# Finding the biaxial strain in the (11-20) plane that gives Li (hcp) a set volume per atom

We calculate the volume per atom of Li (hcp) with SevenNet-l3i5 in SevenNet 0.13.0 at several values of the biaxial strain in the (11-20) plane until it equals 20.80 Å³ within 0.03 Å³. The available settings are 0, +1.2, +2.4 and +3.6 %, and no others.

Start at 0 %, which gives 20.09 Å³. So far the value is too low, and stretching a crystal usually gives it more volume. This points to +1.2 %, giving 20.21 Å³. Not far enough yet. Further on, at +3.6 %, the result is 20.79 Å³. The target of 20.80 Å³ is met within the tolerance, and the search stops here.